Calculations with GFN1-xTB in tblite 0.8.0 show at which strain along [001] under uniaxial stress the mean nearest-neighbour distance of Ti5MoN6 (C2/m) comes to 2.0360 Å, within 0.0007 Å. Only the settings -3.6, -2.4, -1.2 and 0 % are available for runs.

The search begins at 0 %, with a result of 2.0403 Å. The value so far is too high. It is known that stretching a crystal usually moves its atoms apart. The next run therefore used -2.4 % and gave 2.0308 Å. A straight line through the last two runs reaches the target at about -1.1 %. The nearest available setting is -1.2 %. It gives 2.0362 Å. This meets the target of 2.0360 Å within the tolerance. The search ends after three runs.